At which strain along [0001] under uniaxial stress does the minimum optical phonon frequency of MgZnO2 (R-3m) come to 105 cm⁻¹, within 1 cm⁻¹? Calculations with r2SCAN in the unnamed code answer this. For this exercise, the available settings are limited to -2, -1, 0, +1 and +2 %.

We start at 0 % and obtain 113 cm⁻¹. This is too high, and a single run does not show which way to go, so a second run is made at +2 %. It gives 105 cm⁻¹. At +2 %, with 105 cm⁻¹, the target of 105 cm⁻¹ is met. The search took two runs.